# Selecting from crystals that contain arsenic by band gap

Which of 14 crystals that contain arsenic has a band gap of 0.8 eV, within 0.1 eV? We calculate the band gap one candidate at a time with PBE+D3 in SIESTA 5.4.2. All structures had been relaxed with PBEsol before these calculations. For all candidates, the mean atomic mass is known in advance:

```
candidate           mean atomic mass (u)
Al3Ga2As3P2 (Imm2)                 50.71
GaAs (wurtzite)                    72.32
AlIn2SbAs2 (Imm2)                  88.04
GaAl3As4 (P3m1)                    56.29
Ga5AsP4 (R3m)                      54.74
Al3Ga2SbAs4 (R3m)                  64.18
Ga6Sb3As2P (Cm)                    80.37
Ga6SbAs2P3 (Cm)                    65.24
GaBSbAs (R3m)                      69.30
GaIn2As3 (P3m1)                    87.35
Al2Ga3As5 (Cm)                     63.77
Al3InAs2N2 (C2)                    46.70
In4AsP3 (R3m)                      78.39
Al3AsP2 (P3m1)                     36.30
```

In earlier results for crystals that contain arsenic, candidates with a higher mean atomic mass were mostly those with a smaller band gap. This informs which one we try next. The first result, for Al3AsP2, is 1.3 eV. To bring the value down, the search moves to a higher mean atomic mass and takes Al3Ga2As3P2 (50.71 u), which gives 1.4 eV. The result for Al3Ga2As3P2 moved away from the target, against the rule of thumb, so the mean atomic mass is not all that counts. We continue the search. To bring the value down, the search moves to a higher mean atomic mass and takes GaBSbAs (69.30 u), which gives 0.8 eV. This crystal is the one we were looking for, and the search ends here after three runs.